# Search over biaxial strain in the (001) plane for a prescribed strain normal to the plane of BaSrCuO3 (Imm2)

This search determines the biaxial strain in the (001) plane that brings the strain normal to the plane of BaSrCuO3 (Imm2) to -1.26 %, within 0.10 %. Calculations use SevenNet-0+D3(BJ) and are performed in SevenNet. Runs are available only at the following settings: -2, -1, +1 and +2 %.

First run: setting +1 %, result -0.67 %.

The current result is too high. It is known that a crystal that is stretched in a plane usually gets thinner across it. Accordingly, +2 % is chosen next. Result: -1.29 %. This meets the target within the tolerance, which concludes the search.